Using LDA in the unnamed code, I vary the share of Te replaced by Se until the formation energy of Ag2As2Te3S3 (Cm) is 0.021 eV/atom to within 0.001 eV/atom. The settings open to me are 0, 33.3, 66.7 and 100 %, and nothing else.

The first run, at 100 %, gives -0.007 eV/atom. My starting point was already at the end of the range, and the result there was too low. That leaves only one direction to go, so the next run was 66.7 %, which gave 0.003 eV/atom. A straight line through the last two runs reaches the target at about 7 %. The nearest setting available is 0 %, which gives 0.024 eV/atom. The target lies between the results at 0 % and 66.7 %, so I tried 33.3 %, which lies between them. It gives 0.021 eV/atom. Good enough: the result is within tolerance, and I made four runs in total.